The task was to find a crystal with an elastic constant C33 of 278.04 GPa, within 7.00 GPa, among 8 crystals that contain titanium. Calculations used PET-OMat-S in UPET 0.3.1, one crystal after another. We started from earlier results. The table gives the volume per atom for each candidate.

```
candidate,volume per atom (Å³)
Ba2TiMnO6 (P4/mmm),12.977
TiO2 (P4_2/mnm),10.702
TiNi2W (P4/mmm),13.314
Ti2AlW2C3 (P3m1),12.051
Zr3Ti2Al (R32),20.142
TiAl2Ag (R3m),16.831
TiGa2Ag (P4/mmm),16.355
TiNi2Cu (R3m),12.346
```

We relied on a trend seen in crystals that contain titanium. Where the volume per atom was larger, the elastic constant C33 was mostly lower. The next candidate was picked on that basis.

1. A first calculation on TiO2 gave an elastic constant C33 of 467.22 GPa.
2. That was too high. So a crystal with a larger volume per atom came next: TiAl2Ag, with 16.831 Å³. It gave 209.26 GPa.
3. That was too low. So a crystal with a smaller volume per atom came next: TiNi2W, with 13.314 Å³. It gave 280.55 GPa.

That was within the tolerance, so this crystal was the one sought. No more crystals were tried.